## A worked example: thickness of a film with (10-10) faces and the electron affinity of GaAs (wurtzite)

Our question: at what thickness of a film with (10-10) faces does the electron affinity of GaAs (wurtzite) reach 3.53 eV, within 0.01 eV? We answer it with HSE06@PBE calculations in GPAW 26.7.0. Keep in mind where the structures come from. They were relaxed earlier with LDA. Runs are possible at 3.4, 6.9, 10.3 and 13.7 Å, and at no other setting.

The first run is at 13.7 Å. It gives 3.57 eV.

The first run sat at the edge of the available settings. Its result was too high, so every remaining candidate lies on one side. We try 6.9 Å and get 3.53 eV. This is within the tolerance, and the search ends. In total we made two runs.